## Finding the strain along [100] under uniaxial stress at which Co2CuAg3Sn2 (Amm2) reaches the wanted uniaxial stress

This report tracks a search for the strain along [100] under uniaxial stress that brings the uniaxial stress of Co2CuAg3Sn2 (Amm2) to 2.9 GPa within 0.4 GPa, using PBEsol in the unnamed code. At present, runs can be done only at -3, -1.5, +1.5 and +3 %.

Run 1 at +1.5 % gives 1.9 GPa.

It is known that more stretching needs more tensile stress. With the value too low, the next setting is +3 %, and it gives 3.7 GPa.

Outcome: no suitable setting. The results for the neighbours +1.5 % and +3 % enclose 2.9 GPa, both outside the tolerance. +3 % is closest, giving 3.7 GPa. The line through both results meets the target at roughly +2.3 %.